I wanted to find the biaxial strain in the (0001) plane at which ZnSiN2 (P3m1) has a density of 4.765 g/cm³ (tolerance 0.010 g/cm³), so I ran Quantum ESPRESSO with PBEsol at several settings. Any run I do has to be at one of -2, -1, 0, +1 and +2 %, as no other settings are possible.

I started at 0 % and got 4.839 g/cm³. The last result was too high, and since stretching a crystal usually lowers its density, +1 % was the sensible next setting. That run gave 4.766 g/cm³. Close enough to the target, so I stopped here.